Among 8 point defects in crystals that contain sulfur, I looked for one with a change in volume per atom of 0.71 % (within 0.10 %), calculating candidates one by one with PBE+D3(BJ) in the unnamed code. Earlier calculations provide the distance to the site's neighbours for every candidate, as shown in the following table.

```
candidate    crystal structure                      defect  mean distance to neighbours (Å)
BiSb3Te3S3                 R3m                     8.33% P                           2.6382
Pt3Se4S2                 P-3m1  Rh-doped, cell of 36 atoms                           2.4766
TiNbW2Se4S4              P-6m2                    6.25% Sb                           2.8033
NbMoSe2S2                P-6m2                    12.5% Bi                           2.8691
W3Se2S4                     Cm                    8.33% Cl                           2.4868
Sn2TeSeS2                 P3m1   P-doped, cell of 36 atoms                           2.5952
WMoSe2S2                    Pm  Ta-doped, cell of 24 atoms                           2.4962
NbSbS4                   P-6m2  Br-doped, cell of 24 atoms                           2.9459
```

Earlier results for point defects in crystals that contain sulfur show that those with a larger distance to the site's neighbours mostly also have a larger change in volume per atom, and this is used to guide the choice of candidates.

Starting with BiSb3Te3S3 with 8.33% P, the result is −1.77 %.

That is too low, so the next candidate should have a larger distance to the site's neighbours: NbMoSe2S2 with 12.5% Bi, at 2.8691 Å. It gave 2.35 %.

Draw a straight line through the last two points. It reaches the target at a distance to the site's neighbours of roughly 2.7772 Å. TiNbW2Se4S4 with 6.25% Sb, at 2.8033 Å, is the closest match left. It gives −0.27 %.

I have to report that the search did not turn up the crystal. From the data collected so far, and following the selection rule, its distance to the site's neighbours ought to lie between 2.8033 Å and 2.8691 Å. No candidate that has not yet been tried sits in that window. For reference, the closest result was −0.27 % for TiNbW2Se4S4 with 6.25% Sb.